**A crystal with a set Debye temperature among crystals with the zinc-blende structure**

Candidates: 8 crystals with the zinc-blende structure. Wanted: a Debye temperature of 185.5 K, tolerance 10.0 K. The Debye temperature is computed candidate by candidate with PET-OMat-S in UPET.

The following table gives the volume per atom of each candidate. All values come from earlier calculations.

| candidate | volume per atom (Å³) |
|---|---|
| GePb | 33.533 |
| GaP | 20.870 |
| AlP | 20.888 |
| ZnTe | 29.543 |
| GaSb | 30.016 |
| BP | 11.742 |
| InP | 26.456 |
| FeN | 9.430 |

Among crystals with the zinc-blende structure, a larger volume per atom mostly goes with a lower Debye temperature. This is known from earlier results. The search uses it to pick candidates.

InP is calculated first. It gives 288.5 K. That is too high. Next comes a crystal with a larger volume per atom: ZnTe, at 29.543 Å³. It gives 199.6 K. Linear estimate from the last two results: volume per atom of about 30.033 Å³. Nearest remaining candidate: GaSb, 30.016 Å³. Result: 253.7 K. The result for GaSb moved away from the target, against the rule of thumb. The volume per atom is not all that counts. The search goes on. To bring the value down, we take GePb, a crystal with a larger volume per atom of 33.533 Å³. The result is 182.6 K. This crystal fits. The search is complete after four runs.